**The pressure needed for a chosen lattice parameter c in CO2 (Cmce)**

Target: a lattice parameter c of 6.33 Å for CO2 (Cmce), with a tolerance of 0.03 Å. We vary the pressure and calculate each case with HSE06+D3 in VASP. Only 0, 2, 4 and 8 GPa are possible settings for a run here.

Starting from 0 GPa, we obtain 6.56 Å. The value so far is too high. Since pressure usually shortens the lattice parameters, the next setting to try is 4 GPa, and it gives 6.19 Å. Fit a straight line to the last two results and the target lands at roughly 2.5 GPa. At 2 GPa, the nearest setting, we get 6.32 Å. That lands within the tolerance around the target 6.33 Å, and we stop.